### Finding the biaxial strain in the (001) plane at which K2SeBr6 (Fm-3m) has the desired volume per atom

This search concerns K2SeBr6 (Fm-3m): which biaxial strain in the (001) plane brings its volume per atom to 30.93 Å³, within 0.03 Å³? Each run is a calculation with PET-OMAD-S in UPET 0.3.1. The runs are restricted to the settings -1, -0.5, 0, +0.5 and +1 %. Intermediate values cannot be computed.

The first run, at -0.5 %, gives 30.63 Å³. As stretching a crystal usually gives it more volume, and the present result is too low, the setting 0 % lies on the appropriate side. Its run gives 30.78 Å³. A linear estimate through the two latest runs gives about +0.50 %. The run at the nearest setting, +0.5 %, yields 30.91 Å³. Since this is within the tolerance, the search is closed, having taken three runs in total.